The question for this part of the work was at what biaxial strain in the (001) plane the in-plane stress of LaS (rock salt) comes to -4.4 GPa, within 0.6 GPa. We answered it with PBEsol calculations in the unnamed code. The set of settings we were able to run comprises -2, -1, +1 and +2 % and nothing else.

We began at -1 % and obtained -2.6 GPa.

Since more stretching needs more tensile stress, and the value found so far was too high, the search shifted to -2 %, where the result was -5.5 GPa. The settings -2 % and -1 % are neighbours, and the target of -4.4 GPa lies between their results, yet both miss it by more than the tolerance allows. The closest result came from -2 %, at -5.5 GPa, and a linear interpolation suggests the target would be reached at about -1.6 %.